Control of film height in AlGaTe2 (single layer) by share of Ga replaced by In

We determine the share of Ga replaced by In at which the film height of AlGaTe2 (single layer) reaches 5.094 Å to within 0.020 Å, using PBE calculations in the unnamed code. No settings other than 0, 33.3, 66.7 and 100 % were included in the calculations.

Starting at 66.7 %, we obtain 5.252 Å. The value is too high. Since one run alone does not show which way to proceed, a further run is made at 100 %, which yields 5.367 Å. The last two runs, joined by a straight line, indicate a setting of about 21 %. The nearest available choice is 33.3 %, returning 5.148 Å. Although the last step approached the target, it fell short, so a run further on, at 0 %, is made. This yields 5.058 Å. The target of 5.094 Å is bracketed by the neighbouring settings 0 % and 33.3 %, but both results lie outside the tolerance. The best available setting is 0 %, which gives 5.058 Å, and a straight-line interpolation puts the target at approximately 13 %.